**On the biaxial strain in the (001) plane required for a prescribed band gap of NaSrHfNbO6 (F-43m)**

For NaSrHfNbO6 (F-43m), the biaxial strain in the (001) plane is sought that yields a band gap of 4.983 eV, with a tolerance of 0.009 eV. Answers are obtained from PBE0@PBE calculations carried out with GPAW. Structural relaxation preceded the present calculations and was carried out with r2SCAN. Calculations could be carried out only at 0, +1, +2 and +3 %.

The search starts at 0 % and returns 5.109 eV.

A result that is too high at the outermost setting leaves only one direction open. The subsequent run therefore used +2 %, for which the value was 4.986 eV.

This value lies within the tolerance, and the search therefore ends after two runs.